## Which pressure brings HfTi3O8 (C222) to the wanted minimum direct gap?

Our target is a minimum direct gap of 2.181 eV for HfTi3O8 (C222), within 0.009 eV. We vary the pressure and calculate each setting with PBEsol in SIESTA. At present the workflow accepts just the settings 0, 4, 8, 12 and 16 GPa.

We start at 0 GPa and get 2.255 eV.

At the outermost setting the first run gives a value that is too high. The remaining candidates all lie on one side, and the next run, with 8 GPa, gives 2.182 eV. The value is close enough to 2.181 eV, so no further runs follow.